# The maximum zone-centre phonon frequency without LO shift of crystals of space group P3m1 that contain nitrogen: a search for a target value

Our question: which of 12 crystals of space group P3m1 that contain nitrogen has a maximum zone-centre phonon frequency without LO shift of 556 cm⁻¹, within 10 cm⁻¹? We calculate the maximum zone-centre phonon frequency without LO shift for one candidate at a time, with r2SCAN in the unnamed code. The table below lists the mean atomic mass of each candidate. These values are already known.

```
candidate  mean atomic mass (u)
GaIn3AsN3                  66.4
MgSiN2                     20.1
Al5InN6                    27.8
TiV2MoN4                   37.7
YScAlN3                    33.8
GaInAsN                    68.4
HfMoN                      96.1
ScIn5N6                    58.6
YScInN3                    48.5
YAl2N3                     30.8
YScGaN3                    40.9
HfWN2                      97.6
```

For crystals of space group P3m1 that contain nitrogen, past results show a trend. When the mean atomic mass is higher, the maximum zone-centre phonon frequency without LO shift is mostly lower. We let this guide the search.

The first candidate is YScGaN3. Its maximum zone-centre phonon frequency without LO shift comes out at 642 cm⁻¹. Since the value exceeds the target, the next candidate should have a higher mean atomic mass. This is ScIn5N6, at 58.6 u, which yields 639 cm⁻¹. Above the target, so the next candidate should have a higher mean atomic mass. GaInAsN, at 68.4 u, gives 505 cm⁻¹. A linear estimate gives a mean atomic mass of about 64.7 u. We choose GaIn3AsN3, whose mean atomic mass of 66.4 u is the closest remaining. The calculation gives 553 cm⁻¹. So this is the crystal that matches the target of 556 cm⁻¹. The search ends.